## Worked example: choosing among crystals of space group P2/m by effective hole mass

Consider 8 crystals of space group P2/m. Using WC in SIESTA, we calculate the effective hole mass candidate by candidate until one reaches 0.32 mₑ within 0.03 mₑ.

The band gap of every candidate is already known from earlier calculations, and the values are collected in the following table.

```json
[
  {"candidate": "Cu7AuO4", "band gap (eV)": 0.324},
  {"candidate": "Li7AgO4", "band gap (eV)": 2.048},
  {"candidate": "LiCu7O4", "band gap (eV)": 0.861},
  {"candidate": "YAl2InN4", "band gap (eV)": 1.241},
  {"candidate": "YSc2InN4", "band gap (eV)": 0.700},
  {"candidate": "YScAlInN4", "band gap (eV)": 1.413},
  {"candidate": "InCdS2Cl", "band gap (eV)": 0.655},
  {"candidate": "AlCdS2Cl", "band gap (eV)": 1.219}
]
```

Earlier results for crystals of space group P2/m show that those with a larger band gap mostly have a larger effective hole mass, and we use this to guide the choice among the candidates.

The search opens with LiCu7O4, whose effective hole mass is 0.51 mₑ. The value lies above the target, so the next candidate should have a smaller band gap. We take YSc2InN4, with 0.700 eV, and obtain 0.41 mₑ. Joining the last two results by a straight line, we expect the target near a band gap of 0.555 eV. The closest remaining candidate is InCdS2Cl, at 0.655 eV, which yields 1.04 mₑ. The step to InCdS2Cl went against the rule of thumb and away from the target. The band gap alone does not settle the matter, so we go on. We are above the target and therefore move to a smaller band gap. For Cu7AuO4, at 0.324 eV, we find 0.32 mₑ. This crystal is therefore the one we were looking for.